The target is a Poisson's ratio of 0.3946 for K (bcc), with a tolerance of 0.0040. Runs with PBEsol in Quantum ESPRESSO are made at different values of the pressure until it is met. Runs can be carried out at 0, 2, 4 and 6 GPa, and at no other setting.

Starting at 0 GPa, the calculation returns 0.3432. The opening run, at an outermost setting, returned a value below the target. All remaining candidates lie on one side of it. The search continues with 4 GPa, which gives 0.4154. A straight line through the last two runs reaches the target at about 2.8 GPa. The nearest available setting is 2 GPa, which gives 0.3951. This result is within the tolerance. No further run is needed.